Calculations with MACE-MPA-0+D3(BJ) in MACE 0.3.16 determine which share of O replaced by F brings the distance to the site's neighbours of TiSiO4 (Cmmm) to 1.88 Å, within 0.01 Å. Runs are possible only at the following settings: 0, 6.25, 12.5 and 25 %.

At 6.25 %, the first calculation yields 2.04 Å.

Above target. To find the direction, the next run is made at 0 %, which gives 1.88 Å.

The value is within the tolerance. The search ends.